Finding the biaxial strain in the plane normal to [001] that gives CdTe (wurtzite) a chosen pressure

Using r2SCAN in the unnamed code, we look for the biaxial strain in the plane normal to [001] at which CdTe (wurtzite) has a pressure of -0.8 GPa, give or take 0.2 GPa. Calculations are available only at the following settings: -4.7, -3.87, -2.88 and +1.82 %.

At -2.88 %, the first calculation gives 1.5 GPa.

The next run uses +1.82 %. It was chosen because the value so far is too high and because stretching a crystal lowers the pressure in it. The result is -0.8 GPa.

Since this is close enough to -0.8 GPa, within the tolerance, no further runs are needed. The search took two runs in total.